This part of the data set looks for a crystal among 17 crystals of space group P-4m2 that contain carbon whose formation energy is 0.76 eV/atom, to within 0.05 eV/atom. Candidates are calculated one after the other with PBEsol in Quantum ESPRESSO. Earlier calculations give the volume per atom of each candidate, and these values are listed in the following table.

| candidate | volume per atom (Å³) |
|---|---|
| Al2CS | 15.2 |
| Si2GeC | 14.9 |
| HfMoC2 | 13.9 |
| SiGe2C | 16.3 |
| Al2CO | 11.1 |
| GePbC2 | 14.8 |
| GeSn2Pb4C | 30.9 |
| GeSiC2 | 11.1 |
| HfSnC2 | 15.9 |
| SiPbC2 | 13.8 |
| Mn3In2Ru3C2 | 12.6 |
| VSi5C6 | 10.5 |
| TiSi3C4 | 11.0 |
| WSiC2 | 11.7 |
| NbSiC2 | 12.2 |
| HfSiC2 | 12.9 |
| Fe3Co3Pb2C2 | 11.3 |

Since earlier results for crystals of space group P-4m2 that contain carbon show that those with a larger volume per atom mostly also have a higher formation energy, the volume per atom served as a guide in choosing the next candidate.

The search begins with WSiC2, and the calculation gives 0.46 eV/atom. The value falls short, so GePbC2 is calculated next, as its volume per atom of 14.8 Å³ is larger. This gives 1.01 eV/atom. From a straight line through the previous two points, the target should correspond to a volume per atom of about 13.4 Å³. The candidate nearest to this is SiPbC2, with 13.8 Å³, which gives 0.74 eV/atom. The target is met by SiPbC2, with 0.74 eV/atom. This took three runs in all.